Determination of the biaxial strain in the (0001) plane that yields a prescribed density in Zn3Te2Se (P3m1)

The aim is a density of 5.47 g/cm³ for Zn3Te2Se (P3m1), with a tolerance of 0.02 g/cm³. The required biaxial strain in the (0001) plane is located by a series of PBEsol calculations in VASP 6.6.1. The settings considered here are restricted to -2, -1, 0, +1 and +2 %.

Starting at −2 %, the calculation gives 5.79 g/cm³. It is known that stretching a crystal usually lowers its density. With the current value too high, the calculation was therefore repeated at −1 %, which yielded 5.71 g/cm³. From a straight line through the two most recent results, the target is expected at about +2.0 %. The run is made at +2 %, the nearest available setting, and gives 5.47 g/cm³. This lies within the tolerance, and the search was concluded after three runs.